**Searching crystals that contain aluminium for a target effective hole mass**

Which of 9 crystals that contain aluminium has an effective hole mass of 0.118 mₑ, within 0.020 mₑ? We calculate the effective hole mass for one candidate at a time, with revPBE+D3(BJ) in CP2K. We already know the minimum direct gap of every candidate from earlier calculations. Here they are.

```
candidate    structure  minimum direct gap (eV)
Li2AlGaO4         C2/m                    5.076
AlInS3              Cm                    1.835
Al2AsP             R3m                    2.308
Al3Ga2As5        I-4m2                    1.327
Al2InSb2As        P3m1                    0.477
Al3AsP2           P3m1                    2.578
Al3In2As3P2       Imm2                    1.426
Al3B2As3P2        Imm2                    0.377
Al2AsP            P3m1                    2.091
```

For crystals that contain aluminium, earlier results link the two properties: when the minimum direct gap is larger, the effective hole mass is mostly larger. We choose candidates with this in mind.

1. Candidate one is Al3Ga2As5. The calculation gives 0.193 mₑ.
2. Too high. Al2InSb2As has a smaller minimum direct gap, 0.477 eV. Its result is 0.129 mₑ.

This crystal meets the target. No further calculation is needed.